Using PBEsol in GPAW, we calculate the ionisation energy of 9 sheets that contain niobium one by one until one reaches 5.17 eV, within 0.02 eV.

Previous calculations provide the mean nearest-neighbour distance of each candidate. They are listed in the table below.

```
candidate    mean nearest-neighbour distance (Å)
NbHgSeS2                                  2.3331
NbSeSBr2                                  2.4424
NbReWMoS8                                 2.3921
NbReSe4                                   2.5143
NbReW2S8                                  2.3937
NbSn2BiO6                                 2.0611
NbSeSCl2                                  2.3766
TaNbSe2S2I4                               2.5360
NbSeSI2                                   2.5333
```

Within sheets that contain niobium, the ionisation energy has mostly been lower where the mean nearest-neighbour distance is larger, according to earlier results. This rule, limited to sheets that contain niobium, steers the choice of candidates.

The first calculation, for TaNbSe2S2I4, gives an ionisation energy of 5.07 eV.

Since the result lies below the target, we turn to a crystal with a smaller mean nearest-neighbour distance. This is NbReSe4, at 2.5143 Å, and it gives 5.37 eV.

Since the result lies above the target, we turn to a crystal with a larger mean nearest-neighbour distance. This is NbSeSI2, at 2.5333 Å, and it gives 5.17 eV.

NbSeSI2 meets the target with 5.17 eV, after three runs.